Adjusting the strain along [100] under uniaxial stress to obtain a target transverse strain for Ta2O5 (Cmmm)

The question addressed here was at which strain along [100] under uniaxial stress the transverse strain of Ta2O5 (Cmmm) would equal 0.954 % to within 0.090 %. It was answered with PBE calculations in VASP 6.6.1. The grid of settings comprised -3, -1.5, +1.5 and +3 % only.

The search began at +3 %, where the value was -0.806 %. Because a crystal that is stretched in one direction usually shrinks across it, and the result up to that point was too low, +1.5 % was chosen next. It gave -0.421 %. The straight line through the previous two runs crossed the target at about -3.9 %. At -3 %, the setting nearest to this, the value was 0.933 %. This lay close enough to the target of 0.954 %, and the search stopped after three runs.